For YCu (CsCl type), the goal is a lattice parameter a of 3.2326 Å, with a tolerance of 0.0100 Å. The setting to vary is the share of Y replaced by Sc, and each run is a PBEsol calculation in GPAW. The available runs cover 0, 25, 50, 75 and 100 % and nothing in between.

The search opens at 75 %, where the result is 3.2684 Å. The value is above the target. One point gives no direction, so we try 50 % next and get 3.3231 Å.

Drawing a straight line through the last two points puts the target near 91 %. The closest setting we can use is 100 %, and it yields 3.2121 Å. The search ends without a match. The target, 3.2326 Å, falls between the results for 75 % and 100 %, two adjacent settings, yet both miss it by more than the tolerance. The nearest result is 3.2121 Å, from 100 %. Drawing a straight line between the two results puts the target at roughly 91 %.